**Screening crystals that contain tin by elastic constant C33**

The task is to pick from 9 crystals that contain tin the one whose elastic constant C33 is 199.2 GPa, to within 10.0 GPa. Each candidate in turn is calculated with PBEsol, using VASP 6.6.1. The volume per atom of every candidate is known from earlier calculations. The table lists them.

```
candidate,structure,volume per atom (Å³)
MgTiZnSnO6,R3,10.9
Na2SnAs2S6,P-3,22.3
CoAuSn2,P-3m1,18.9
WSn2,P6_222,19.2
Sr2TiSnO6,P4/mmm,12.6
TiSnPb2O6,P4/mmm,12.8
Co2NiSn,P4/mmm,12.4
BaGaSnH,P3m1,23.1
Si7Sn,I-42m,21.5
```

Among crystals that contain tin, those with a larger volume per atom mostly have a lower elastic constant C33, according to earlier results. The search follows this.

The first candidate is WSn2. Its elastic constant C33 comes out as 272.7 GPa.

Since the value is too high, the next candidate has a larger volume per atom. That is BaGaSnH, with 23.1 Å³. Its result is 49.2 GPa.

With a straight line through the last two results, we expect the target near a volume per atom of 20.5 Å³. We take Si7Sn (21.5 Å³) and get 138.1 GPa.

No crystal was found. Judging by the results and the search rule, the wanted volume per atom lies between 19.2 Å³ and 21.5 Å³. Every untried candidate falls outside this window. The nearest value came from Si7Sn, with 138.1 GPa.